This section finds the biaxial strain in the (001) plane that gives ZrHf3O8 (Amm2) a mean nearest-neighbour distance of 2.0593 Å, within 0.0010 Å. All runs used PBE as implemented in VASP. Only -0.75, 0, +0.75 and +1.5 % are available as settings for the runs.

At 0 %, the result is 2.0662 Å.

It is known that stretching a crystal usually moves its atoms apart. The result so far was too high, so the next setting was -0.75 %. This gave 2.0588 Å.

This is within the tolerance, and the search ends.